### Screening crystals of three elements for a target maximum zone-centre phonon frequency without LO shift

Which of 12 crystals of three elements has a maximum zone-centre phonon frequency without LO shift of 184.04 cm⁻¹, to within 20.00 cm⁻¹? To answer this, the maximum zone-centre phonon frequency without LO shift is calculated candidate by candidate with PBE+D3, using SIESTA 5.4.2. The table below gives the known mean atomic mass of all candidates.

```
candidate	mean atomic mass (u)
CaCd2As2 (P-3m1)	82.9
Ba3Se2S (P-6m2)	100.3
LiAuO (I4/mmm)	73.3
Li4AsH (I4_1/a)	17.3
LiSbSe2 (P4/nmm)	71.7
MgZnSe2 (R3m)	61.9
Sr3CdF8 (Pm-3m)	43.9
MgHgS2 (R3m)	72.3
Na6CdBr8 (Fm-3m)	59.3
Al2AsP (R3m)	40.0
GaInSe2 (R3m)	85.6
CaCd2Sb2 (P-3m1)	101.7
```

The choice of candidate follows a trend seen in earlier results for crystals of three elements: where the mean atomic mass is higher, the maximum zone-centre phonon frequency without LO shift is mostly lower. For Li4AsH, with which the search opens, the result is 1013.68 cm⁻¹. Since the result lies above the target, we turn to a crystal with a higher mean atomic mass, namely Ba3Se2S at 100.3 u. It gives 246.42 cm⁻¹. To bring the value down toward the target, a crystal with a higher mean atomic mass is chosen next: CaCd2Sb2, at 101.7 u, which gives 170.89 cm⁻¹. That agrees with the target of 184.04 cm⁻¹ closely enough, so this is the crystal in question, and the search stops.